The task was to find a crystal with a longitudinal speed of sound of 4.076 km/s, within 0.060 km/s, among 10 crystals of space group P3m1 that contain sulfur. Calculations used SevenNet-0 in SevenNet 0.13.0, one crystal after another. We already had the mean atomic mass of all candidates. Here it is.

| candidate | mean atomic mass (u) |
|---|---|
| Cd3HgSe2S2 | 95 |
| Zn7HgTe2S6 | 69 |
| CdSiCS | 46 |
| Zn3TeS2 | 65 |
| LiNbS2 | 41 |
| CdHgS2 | 94 |
| ZnHgS2 | 83 |
| Zn2Cd2SeS3 | 66 |
| Zn4TeSe2S | 72 |
| Be7HgTe2S6 | 44 |

We relied on a trend seen in crystals of space group P3m1 that contain sulfur. Where the mean atomic mass was higher, the longitudinal speed of sound was mostly lower. The next candidate was picked on that basis. We started with Be7HgTe2S6. It gave 4.908 km/s. This was too high. We picked Zn3TeS2, with a higher mean atomic mass of 65 u. The result was 4.348 km/s. From the last two results, a straight line pointed to a mean atomic mass near 75 u. We took Zn4TeSe2S, whose mean atomic mass was 72 u. It gave 4.040 km/s. This crystal met the target of 4.076 km/s. The search ended.